The question to be answered is which of 12 films that contain tantalum has an ionisation energy of 4.56 eV, within 0.10 eV. The ionisation energy is calculated for one candidate at a time with PBEsol in VASP.

Earlier calculations give the mean nearest-neighbour distance of the candidates, which is tabulated below.

| candidate | crystal structure | film | mean nearest-neighbour distance (Å) |
|---|---|---|---|
| BaTaSbO6(11-20) | P312 | 5.4 Å | 1.9787 |
| LaTaO4(010) | Cmc2_1 | 14.7 Å | 2.0202 |
| TaWN2(11-20) | P3m1 | 6.1 Å | 1.9669 |
| LaTaSi2O8(100) | I-4m2 | 6.9 Å | 1.7331 |
| TaInO4(010) | P2/c | 11.6 Å | 1.9539 |
| TaVO5(010) | P2_1/m | 9.3 Å | 1.7923 |
| TaPtSi2(100) | Pmn2_1 | 7.0 Å | 2.4502 |
| TaVO4(100) | I-4m2 | 3.9 Å | 1.8932 |
| MgTa2O6(001) | P4_2/mnm | 4.6 Å | 1.8735 |
| Ta2O5(010) | Cmmm | 13.0 Å | 1.9298 |
| TaFeO4(001) | P2_1/c | 5.1 Å | 1.8746 |
| ScTaO4(010) | P-1 | 10.2 Å | 1.9657 |

Among films that contain tantalum, a larger mean nearest-neighbour distance has mostly been found to go with a lower ionisation energy. The choice of candidates is guided accordingly.

The first candidate chosen is TaFeO4(001). Its ionisation energy is calculated as 6.01 eV.

This is too high, so a crystal with a larger mean nearest-neighbour distance is taken next: LaTaO4(010), whose mean nearest-neighbour distance is 2.0202 Å. It gives 6.32 eV.

The rule of thumb is not followed by LaTaO4(010), whose result lies further from the target. Factors other than the mean nearest-neighbour distance must therefore play a part, and the search is continued. Since the result exceeds the target, the next candidate should have a larger mean nearest-neighbour distance. TaPtSi2(100) is chosen (2.4502 Å), and 4.65 eV is obtained.

This result is within the tolerance of the target, so the search among the crystals is complete.